Among 9 crystals that contain phosphorus, one with a band gap of 1.976 eV, within 0.080 eV, is sought. Candidates are calculated one at a time with rSCAN in GPAW 26.7.0. The geometries come from an earlier relaxation with PBE. Each candidate's mean atomic mass, known beforehand, is given below.

```
candidate            mean atomic mass (u)
Al2SbP (P-4m2)                      51.67
AlP (zinc blende)                   28.98
Al2GaP3 (P3m1)                      36.10
Al2Ga2AsP3 (Fmm2)                   45.16
CuRu2P2I2 (F-43m)                   83.06
Al3Ga2As2P3 (Cm)                    46.32
Al4GaAs2P3 (Imm2)                   42.04
BaNaGaIn2P4 (P-42m)                 64.84
In3SbP2 (P3m1)                      88.03
```

The choice is guided by earlier results for crystals that contain phosphorus, in which the band gap is mostly smaller where the mean atomic mass is higher. The first candidate is In3SbP2, with a band gap of 0.000 eV. This result is too low, so a crystal with a lower mean atomic mass is taken next: Al4GaAs2P3, with a mean atomic mass of 42.04 u. It gives 1.764 eV. The last two results, joined by a straight line, point to a mean atomic mass of about 36.51 u. Of the remaining crystals, Al2GaP3, with 36.10 u, is closest and gives 1.968 eV. This crystal matches the target, and the search ends here.